# Search over pressure for a target lattice parameter a of B6PN5 (R32)

Target: a lattice parameter a of 4.5597 Å (tolerance 0.0009 Å) for B6PN5 (R32), to be reached by adjusting the pressure. Method rev-vdW-DF2, code VASP. The choice of setting is restricted to 0, 1, 2 and 4 GPa.

At 1 GPa, the result is 4.5647 Å. Pressure usually shortens the lattice parameters. With the value too high, 4 GPa is the next setting, and it yields 4.5514 Å. A linear estimate from the last two runs puts the target near 2.1 GPa. The next run is at 2 GPa, the closest setting available, and gives 4.5601 Å. This is within the tolerance, and the search ends after three runs.